To find the biaxial strain in the (001) plane giving NbWO4 (Cmmm) a volume per atom of 11.856 Å³ (tolerance 0.040 Å³), a series of rev-vdW-DF2 calculations was carried out in VASP. The settings open to calculation are limited to 0, +1.5, +3 and +4.5 %.

The first run, at 0 %, gives 11.646 Å³.

At this stage the result is too low. It is known that stretching a crystal usually gives it more volume, so the search moved to +3 %, which gave 12.104 Å³.

The last two runs, joined by a straight line, reach the target at approximately +1.4 %. The next run is therefore at +1.5 %, which gives 11.861 Å³.

As this is within the tolerance around the target, the search ends.